For Sc2AlN3 (Immm), I'm looking for the share of Sc replaced by Y that gives a density of 4.907 g/cm³ ± 0.060 g/cm³, using PET-OMat-S in UPET. The runs are limited to the following settings: 0, 25, 50, 75 and 100 %.

Starting point 50 %, result 4.775 g/cm³. The value is below the target, but one run says nothing about the slope. A second run at 75 % gives 5.057 g/cm³. Neither 50 % nor 75 % gets within the tolerance, although the target of 4.907 g/cm³ lies between their results and the two settings are neighbours. Closest result: 4.775 g/cm³, from 50 %. By linear interpolation the target corresponds to about 62 %.